Which of 12 crystals of space group P4/mmm has a formation energy of -1.540 eV/atom, within 0.090 eV/atom? The formation energy is calculated with SevenNet-0 in SevenNet, one candidate at a time.

Values of the mean nearest-neighbour distance for all candidates, known from earlier calculations, are given here.

```
candidate	mean nearest-neighbour distance (Å)
TiPbSeO2	2.281
TaNb2VN4	2.146
ScAl2GaP4	2.548
ZrInCN	2.328
Al2CoPt	2.538
KHf2AlO6	2.177
Rb2Sn2O5	2.246
KHf2InO6	2.209
La2AsN	2.901
ZrTi2Ge3O9	2.081
Al2SbP	2.713
LuAlIn2O6	2.073
```

Earlier data on crystals of space group P4/mmm show a tendency that helps here. Those with a larger mean nearest-neighbour distance mostly also have a higher formation energy, and the next candidate is chosen accordingly.

The first candidate is KHf2AlO6, with a formation energy of -2.502 eV/atom. Because this is too low, we try Al2CoPt, which has a larger mean nearest-neighbour distance (2.538 Å), and obtain -0.809 eV/atom. A straight line through the last two results puts the target at a mean nearest-neighbour distance of about 2.382 Å. Of the candidates left, ZrInCN comes nearest (2.328 Å), and it gives -0.245 eV/atom. This is a step in the wrong direction. For ZrInCN the mean nearest-neighbour distance did not predict the result well, which shows that other factors matter too. The search goes on. Since the result lies above the target, we turn to a crystal with a smaller mean nearest-neighbour distance. This is KHf2InO6, at 2.209 Å, and it gives -2.542 eV/atom. The last two points, on a straight line, reach the target at a mean nearest-neighbour distance near 2.261 Å. The nearest candidate still untried is Rb2Sn2O5 (2.246 Å), which gives -1.496 eV/atom. This is close enough to -1.540 eV/atom, so this crystal is the answer to the search.